This search goes through 13 crystals that contain gallium looking for a volume per atom of 12.4 Å³ (tolerance 0.7 Å³). Each candidate is calculated on its own, using MACE-MPA-0 in MACE. The candidates with their known mean atomic mass:

| candidate | mean atomic mass (u) |
|---|---|
| Mg2Al3GaO8 (Cm) | 23 |
| GaBiN2 (R-3m) | 77 |
| Al6GaSbAs6 (R3m) | 57 |
| Al2Ga2Sb3P (Pm) | 74 |
| NaGa2CuO4 (P-6m2) | 36 |
| Ga6Sb5As (Cm) | 92 |
| GaFe2O4 (Imma) | 35 |
| AlGaIn2S5O (Cm) | 50 |
| Ga2In4SbAs2P3 (Cm) | 80 |
| LiGaS2 (R3m) | 35 |
| Ti5Ga4 (P6_3/mcm) | 58 |
| Al3GaGeSb2Te (Cm) | 74 |
| Al3Ga2InP6 (P31m) | 43 |

Among crystals that contain gallium, a higher mean atomic mass mostly goes with a larger volume per atom in earlier results. We use that to guide the choice. First candidate: Mg2Al3GaO8, with a volume per atom of 10.3 Å³. That falls short. Trying a higher mean atomic mass with GaFe2O4 (35 u) gives 11.3 Å³. The linear estimate points to a mean atomic mass of about 48 u. Closest among the rest is AlGaIn2S5O, with 50 u. Result: 19.6 Å³. Linear estimate: a mean atomic mass of about 37 u. The nearest remaining candidate is NaGa2CuO4 at 36 u, which gives 12.0 Å³. This one fits 12.4 Å³ within the tolerance, so the search ends here after four runs.